The strain along [1-100] under uniaxial stress at which AlInO3 (R32) reaches a target band gap

At which strain along [1-100] under uniaxial stress does the band gap of AlInO3 (R32) come to 2.33 eV, within 0.02 eV? We determine this with PBEsol in Quantum ESPRESSO 7.5. Only the settings -1.5, 0, +1.5 and +3 % are open to calculation.

We start at +1.5 % and obtain 2.39 eV. The result exceeds the target, but one run alone does not indicate the direction. A second run at −1.5 % gives 2.50 eV. A straight line through the last two runs reaches the target at about +3.1 %. The nearest available setting is +3 %, and it gives 2.29 eV. The search ends without a match. Between +1.5 % and +3 % the results pass 2.33 eV, but neither is close enough. The best of them is +3 %, which gives 2.29 eV. Interpolating linearly between the two results gives roughly +2.4 % for the target.